Finding the biaxial strain in the (001) plane that gives LiAl (Fd-3m) a wanted strain normal to the plane

Question: what biaxial strain in the (001) plane gives LiAl (Fd-3m) a strain normal to the plane of 1.608 %, within 0.200 %? Runs at several settings with PBEsol in GPAW 26.7.0 answer it. The available settings are -1.5, -0.75, +0.75 and +1.5 %. Runs at other values are not possible.

We start at +1.5 % and obtain -1.628 %. The value so far is too low. Since a crystal that is stretched in a plane usually gets thinner across it, the next setting should lie on the side that corrects this, so the next run uses -0.75 %. It gives 0.831 %. A straight line through the last two runs reaches the target at about -1.46 %. The nearest available setting is -1.5 %, which gives 1.555 %. The result falls within the tolerance. No further runs are needed.